A transverse strain of −0.374 %, within 0.040 %, was sought for Ta2Nb3C5 (Immm) by varying the strain along [100] under uniaxial stress. All runs were performed with PBEsol in VASP. No settings other than -1.5, -0.75, +0.75 and +1.5 % can be used in the calculations.

At −0.75 %, the first calculation yielded 0.182 %. The result up to this point was too high. This, together with the fact that a crystal that is stretched in one direction usually shrinks across it, led to +1.5 % being calculated next, and −0.350 % was obtained. The value agrees with the target of −0.374 % within the tolerance, and the search was therefore stopped after two runs.